Screening crystals that contain sodium for a target effective electron mass

The search covers 8 crystals that contain sodium, looking for one with an effective electron mass of 0.30 mₑ, within 0.01 mₑ. Each candidate is calculated separately with HSE06 in the unnamed code.

Each candidate's band gap has been calculated before. The values are as follows.

```
candidate,structure,band gap (eV)
NaTaO3,R3c,4.3
Ba2Na4SrCaBi4,C2/m,0.5
NaInS2,I-42d,3.1
Na2GaInS4,I-4,3.4
NaZn2AlTe4,I-42m,2.1
Na3VTe4,P-43m,2.0
Na3P,ReO3 type,0.9
NaCdAgSiS4,I-4,2.6
```

A pattern from earlier results for crystals that contain sodium helps here: those whose band gap is larger mostly have an effective electron mass that is larger.

For NaZn2AlTe4, the first candidate, the result is 0.16 mₑ. The result lies below the target. We move to a crystal with a larger band gap, NaCdAgSiS4 (2.6 eV), and get 0.26 mₑ. A straight-line estimate from the last two runs calls for a band gap of around 2.8 eV. Next comes NaInS2, the nearest remaining candidate at 3.1 eV, which gives 0.30 mₑ. That matches the target of 0.30 mₑ within the tolerance, so the search ends with this crystal.